# Screening of crystals of space group I-4 for a target minimum direct gap

Sought: a crystal, out of 11 crystals of space group I-4, whose minimum direct gap is within 0.10 eV of 3.83 eV. Method: PBEsol. Program: VASP 6.6.1. One candidate per run. Values of the formation energy from earlier calculations are given for each candidate in the table below.

```
candidate   formation energy (eV/atom)
AlPSe4                         −0.3528
SnPbS4                         −0.1209
BPSe4                          −0.0766
InCu2BS4                       −0.4410
LiIn2AgSe4                     −0.6059
HfTiGe2O8                      −2.5500
CdCuAgSiS4                     −0.5011
Zr2HfSnO8                      −3.0975
MgCdSn2P4                      −0.1899
Zr2HfSiO8                      −3.4018
YAlGa2N4                       −0.9683
```

Among crystals of space group I-4, a higher formation energy mostly goes with a smaller minimum direct gap, according to earlier results. The choice of the next candidate follows this trend.

The first candidate is YAlGa2N4. Its minimum direct gap comes out as 2.49 eV. The value is below the target. The next candidate, HfTiGe2O8, has a lower formation energy (−2.5500 eV/atom) and gives 2.67 eV. Since the result falls short of the target, the search turns to Zr2HfSiO8, whose formation energy is lower, at −3.4018 eV/atom. Its result is 4.23 eV. A straight line through the last two results puts the target at a formation energy of about −3.1834 eV/atom. Of the remaining candidates, Zr2HfSnO8 comes nearest (−3.0975 eV/atom). It gives 3.77 eV. With a deviation from 3.83 eV inside the tolerance, this crystal is the one sought.